GPAW 26.7.0 calculations with PBEsol guide the search. The target is a density of 11.44 g/cm³ for HfTa2Ge6 (C222), within 0.03 g/cm³. We vary the biaxial strain in the (100) plane. Our data set gives results at -3, -2, -1 and 0 % only.

We begin with 0 %. This gives 11.09 g/cm³. Our current result is too low. Because stretching a crystal usually lowers its density, we choose -2 % next. That run gives 11.44 g/cm³. This lies within the tolerance of the target, so the search ends.